The target is a density of states near the Fermi level of 0.57 states/eV per atom ± 0.02 states/eV per atom for NbWCN (P3m1). The required thickness of a film with (11-20) faces is found from PBE runs in VASP 6.6.1. Calculations are available only at 4.4, 5.9, 7.4 and 8.8 Å.

The run at 8.8 Å returns 0.53 states/eV per atom. Since the first run used an end setting and fell short, the remaining candidates lie on one side only. The next run, at 7.4 Å, gives 0.58 states/eV per atom. This is within tolerance, and the search ends.